Which of these 10 films with (100) faces has a net spin moment per atom of 1.710 μB, within 0.050 μB? We find out by calculating one candidate after another with PBEsol in Quantum ESPRESSO. For every candidate, the density of states near the Fermi level is available from earlier calculations. They are listed below.

```
candidate,crystal structure,film,DOS within 0.2 eV of the Fermi level (states/eV per atom)
MnAlGe(100),P4/nmm,5.8 Å,0.8
TaVO4(100),Cmmm,9.8 Å,0.4
FeNi(100),P4/nmm,4.9 Å,1.4
Ti3Nb3Se2O10(100),–,"10 Å, Se at the surface",0.5
FeCoNi3(100),–,"7 Å, Co at the surface",1.4
RbMnTe2(100),I-4m2,6.5 Å,0.4
Ti2V2CN(100),C2/m,10.2 Å,0.7
CaMn2Ge2(100),I4/mmm,5.9 Å,0.7
CoRuSiGe(100),P2_1,9.3 Å,0.6
TiVO4(100),Cmmm,12.9 Å,0.3
```

The choice is guided by earlier results for films with (100) faces, in which a higher density of states near the Fermi level mostly meant a larger net spin moment per atom. The first crystal calculated is RbMnTe2(100). Result: 1.000 μB. The result is below the target, so we move to a higher density of states near the Fermi level. MnAlGe(100) has 0.8 states/eV per atom and gives 0.770 μB. That is further off, although the density of states near the Fermi level of MnAlGe(100) pointed the other way. So the density of states near the Fermi level is only a guide. The search continues. Since that is too low, we pick a crystal with a higher density of states near the Fermi level, namely FeNi(100) at 1.4 states/eV per atom. It gives 1.722 μB. So this is the crystal we were looking for.